Progress on finding the biaxial strain in the (0001) plane that gives Sc2AlInO6 (R3) the wanted band gap

For Sc2AlInO6 (R3) we set out to find the biaxial strain in the (0001) plane at which its band gap reaches 3.326 eV, within 0.030 eV, by calculation with PBE in VASP. Only the settings -2, -1, 0, +1 and +2 % were available for runs, and no values between them have been computed.

At 0 %, the first calculation returned 3.427 eV. Since the value was above the target and one run alone gave no indication of direction, we tried +1 % next and obtained 3.256 eV. With the neighbouring settings 0 % and +1 % bracketing the target of 3.326 eV but neither result within the tolerance, the search concluded without success. Of the two, +1 % came nearest, at 3.256 eV. Linear interpolation between them gives an estimate of about +0.6 %.